The question is at which biaxial strain in its plane the electron affinity of PbSeO3 (single layer) reaches 2.434 eV, within 0.010 eV. We answer it with PBEsol calculations in Quantum ESPRESSO 7.5. Keep in mind that the calculations are available at -1.5, 0, +1.5 and +3 % and at no other settings.

At 0 %, the result is 2.250 eV. That is too low, and a single run does not tell us which way to move. A second run at +3 % gives 2.438 eV. That meets the target within the tolerance, which ends the search after two runs. An interpolation between the runs places an exact 2.434 eV at about +2.94 %.